Target: a formation energy of -0.932 eV/atom, within 0.100 eV/atom, among 12 crystals of space group R-3. Each candidate is calculated in turn with r2SCAN in the unnamed plane-wave code. For each candidate, the volume per atom is already known from earlier calculations:

```
candidate    volume per atom (Å³)
AlGaS3                     17.712
MnFeF6                     14.192
MgGeO3                      9.695
MgSiO3                      8.761
Li2TaPO6                    8.868
Y3Ag4                      23.050
CuAg5Sn6                   22.445
MgSnO3                     11.286
CuAg4AuSn6                 22.323
CuAg3Au2Sn6                22.450
Li2NbVO6                    9.826
Y2CdSiO6                   11.623
```

Among crystals of space group R-3, a larger volume per atom has mostly gone with a higher formation energy in earlier results, and the search uses this as a guide.

MnFeF6 was calculated first and gives -2.665 eV/atom.

Next, CuAg5Sn6, picked for its larger volume per atom of 22.445 Å³ because the last value was too low. It returns 0.093 eV/atom.

The next choice follows a straight line through the last two results, which reaches the target at a volume per atom near 19.378 Å³. Nearest remaining is AlGaS3 (17.712 Å³), with -0.943 eV/atom.

That matches the target of -0.932 eV/atom, and the search ends after three runs.